### A chosen lattice thermal conductivity at 300 K sought among crystals with the spinel structure that contain oxygen

Calculations with PET-MAD-S 1.6 in UPET were used to find, among 8 crystals with the spinel structure that contain oxygen, one whose lattice thermal conductivity at 300 K is 15 W/(m K), within 1 W/(m K). One candidate was calculated at a time. Below, each candidate is given with its mean atomic mass, which was known in advance.

```
candidate  mean atomic mass (u)
MgGa2O4                    32.5
MgRh2O4                    42.0
CaIn2O4                    47.7
MgAl2O4                    20.3
MgIn2O4                    45.4
Mg2SiO4                    20.1
Mg2GeO4                    26.5
In2CdO4                    58.0
```

Among crystals with the spinel structure that contain oxygen, earlier results indicate that the lattice thermal conductivity at 300 K is mostly lower where the mean atomic mass is higher. This served as a guide in the search.

The search was started with Mg2GeO4, which gave 32 W/(m K). Too high a result was obtained, and the next candidate, MgIn2O4, was picked for its higher mean atomic mass of 45.4 u. Its result is 25 W/(m K). To bring the result down, In2CdO4 was taken next, as its mean atomic mass of 58.0 u is higher. It gave 13 W/(m K). Too low a result was obtained, and the next candidate, CaIn2O4, was picked for its lower mean atomic mass of 47.7 u. Its result is 14 W/(m K). The tolerance is met, so this is the crystal that was being looked for.